Si2GeO6 (C222): adjusting pressure to reach a wanted volume per atom

To see at which pressure Si2GeO6 (C222) attains a volume per atom of 14.164 Å³, within 0.070 Å³, we run a sequence of calculations with SevenNet-0 in SevenNet. We should keep in mind that runs can only be made at the following settings: 0, 3, 6 and 12 GPa.

At 3 GPa, the starting point, the result is 14.520 Å³. The value so far is too high. Since pressure lowers the volume per atom, the next setting should lie on the side this indicates, and so we take 12 GPa, which gives 13.523 Å³.

The straight line through the two most recent results crosses the target close to 6.2 GPa. So we run at 6 GPa, the nearest setting, and get 14.170 Å³. This is within the tolerance, and the search is complete after three runs.